# Protocol: the pressure needed for a target minimum direct gap of BaSrZr2O6 (P4/mmm)

The question is at which pressure the minimum direct gap of BaSrZr2O6 (P4/mmm) reaches 3.920 eV, within 0.004 eV. I answer it with rSCAN calculations in VASP. My calculations are restricted to the settings 0, 1.5, 3, 4.5 and 6 GPa, so I cannot evaluate any value in between.

My first calculation is at 1.5 GPa, with a result of 3.860 eV. The value is too low, but I do not yet know the direction. At 4.5 GPa, I obtain 3.902 eV. The linear estimate from the last two runs is about 5.8 GPa. The closest setting is 6 GPa. It gives 3.922 eV. This meets the target of 3.920 eV: at 6 GPa, the value is 3.922 eV. The search took three runs.